To find the biaxial strain in the (010) plane that brings the minimum direct gap of Sn4Se5S3 (Cm) to 0.94 eV (within 0.01 eV), I ran a series of LAK calculations with VASP 6.6.1. The crystal structures were relaxed beforehand with r2SCAN, not with the method used for these values. The settings available are -2, -1, 0, +1 and +2 %. No other values can be run.

Starting at -2 %, the run gives 1.07 eV. Too high on the first try, and that try was already at one end of the range. So the remaining candidates all lie on one side, and the next run uses -1 %, giving 1.05 eV. The direction was right, but the change was too small. Going further, to 0 %, gives 1.00 eV. A linear estimate from the last two runs says about +1.2 %. So the next run is at +1 %, the nearest available, giving 0.94 eV. That meets the target within the tolerance, and the search ends here.